### Finding the share of Be replaced by Cd that gives Be (hcp) a chosen lattice parameter c

Calculations with PBEsol in Quantum ESPRESSO 7.5 determine the share of Be replaced by Cd that brings the lattice parameter c of Be (hcp) to 5.51 Å within 0.10 Å. Runs are possible only at 0, 16.7, 83.3 and 100 %.

Run 1 at 0 %: 3.56 Å. With the value from the extreme setting too low, the search moves inward to 83.3 %, which gives 4.55 Å. The step helped but not enough. Continuing to 100 % gives 5.53 Å. The search is complete after three runs, as this result lies within tolerance. Exactly 5.51 Å lies at about 99.7 %, interpolated between runs.

The runs described above, in order:

```
share replaced (%)	c (Å)
0	3.56
83.3	4.55
100	5.53
```